Goal: an ionisation energy of 7.279 eV, to within 0.200 eV. The candidates are 15 films with (100) faces. r2SCAN+rVV10 calculations in VASP are run for one at a time. The geometry was not relaxed here. That step used PBE beforehand. Below is the band gap of each candidate, taken from earlier calculations.

<table>
<tr><th>candidate</th><th>crystal structure</th><th>film</th><th>band gap (eV)</th></tr>
<tr><td>YScN2(100)</td><td>–</td><td>8 Å, Y at the surface</td><td>0.18</td></tr>
<tr><td>Al5As2N3(100)</td><td>I-4m2</td><td>7.1 Å</td><td>0.22</td></tr>
<tr><td>SnSiO4(100)</td><td>–</td><td>9 Å, O at the surface</td><td>2.37</td></tr>
<tr><td>NbVO4(100)</td><td>Imm2</td><td>4.0 Å</td><td>0.96</td></tr>
<tr><td>SnPb4SeS4(100)</td><td>I4mm</td><td>8.5 Å</td><td>1.40</td></tr>
<tr><td>TiO2(100)</td><td>–</td><td>9 Å, O at the surface</td><td>2.79</td></tr>
<tr><td>Sn3S2O4(100)</td><td>–</td><td>7 Å, S at the surface</td><td>0.61</td></tr>
<tr><td>ZrO2(100)</td><td>P4_2/nmc</td><td>5.4 Å</td><td>3.11</td></tr>
<tr><td>In3SbP2(100)</td><td>Imm2</td><td>8.7 Å</td><td>1.33</td></tr>
<tr><td>HfSnO4(100)</td><td>C2/m</td><td>10.5 Å</td><td>2.09</td></tr>
<tr><td>Al2O3(100)</td><td>C2/m</td><td>17.4 Å</td><td>4.91</td></tr>
<tr><td>SnO2(100)</td><td>–</td><td>7 Å, O at the surface</td><td>1.92</td></tr>
<tr><td>Tl2CdSnTe4(100)</td><td>I-42m</td><td>13.0 Å</td><td>1.09</td></tr>
<tr><td>Sr2MgB2O6(100)</td><td>C2/m</td><td>8.0 Å</td><td>3.86</td></tr>
<tr><td>Si3Pb2C5(100)</td><td>C2</td><td>15.0 Å</td><td>1.05</td></tr>
</table>

We can use a trend here. Earlier results for films with (100) faces show that the ionisation energy is mostly higher where the band gap is larger. This points to the next candidate. The search begins with Sn3S2O4(100). It gives 6.420 eV. This falls short. A larger band gap should help, so SnPb4SeS4(100) is tried. Its band gap is 1.40 eV, its result 4.792 eV. The result for SnPb4SeS4(100) moved away from the target. The rule of thumb failed here. Band gap is not all that counts. The search goes on. To raise the result, a crystal with a larger band gap is required, and ZrO2(100), with 3.11 eV, is selected. It gives 5.203 eV. Below target, so the search turns to a larger band gap. Al2O3(100) has 4.91 eV and gives 7.206 eV. It meets the tolerance. This crystal is the answer, found after four runs.